Screening crystals of space group I4_1/amd by band gap

Problem: which of 13 crystals of space group I4_1/amd has a band gap of 3.3 eV, within 0.2 eV? The band gap is calculated with SCAN+rVV10 in VASP, one candidate at a time.

The table below gives the known mean atomic mass of each candidate.

| candidate | mean atomic mass (u) |
|---|---|
| LiAlO2 | 16 |
| MoB | 53 |
| ScVO4 | 27 |
| HfZnN2 | 68 |
| HfSiO4 | 45 |
| ZrO2 | 41 |
| BiVO4 | 54 |
| MgHfN2 | 58 |
| SnO2 | 50 |
| CaHfN2 | 62 |
| LiInO2 | 38 |
| LiScO2 | 21 |
| LaVO4 | 42 |

Within crystals of space group I4_1/amd, earlier results show that candidates with a higher mean atomic mass mostly have a smaller band gap. The next candidate is chosen accordingly.

The search begins with BiVO4, which gives 2.8 eV. Too low. Next is a crystal with a lower mean atomic mass, namely SnO2 (50 u), which gives 2.3 eV. The rule of thumb fails for SnO2, whose result moved away from the target. So the mean atomic mass is not sufficient as a guide, and the search proceeds. To raise the result, LaVO4 is taken next, with a lower mean atomic mass of 42 u. It gives 3.4 eV. The tolerance is met, and the search ends with this crystal.